Goal: find the share of Mg replaced by Zn that gives MgO (rock salt) a volume per atom of 9.78 Å³, to within 0.03 Å³. Each run is a MACE-MPA-0 calculation in MACE 0.3.16. Calculations exist for 0, 25, 50, 75 and 100 % and for no other settings.

The first run, at 0 %, gives 9.64 Å³. After a first run at the end of the range that came out too low, only one direction is left. 25 % gives 9.79 Å³. This lies within the tolerance of the target. The search took two runs.